The question is at which pressure the lattice parameter a of Nb (bcc) reaches 3.263 Å, within 0.004 Å. It is answered by SevenNet-0 calculations in SevenNet. Runs can be performed at the following settings only: 0, 5, 10 and 15 GPa.

The search is started at 0 GPa, where 3.320 Å results.

It is known that pressure usually shortens the lattice parameters. With the current value too high, the search was therefore moved to 10 GPa, which gave 3.263 Å. With this, the target of 3.263 Å is met within the tolerance, and the search is ended.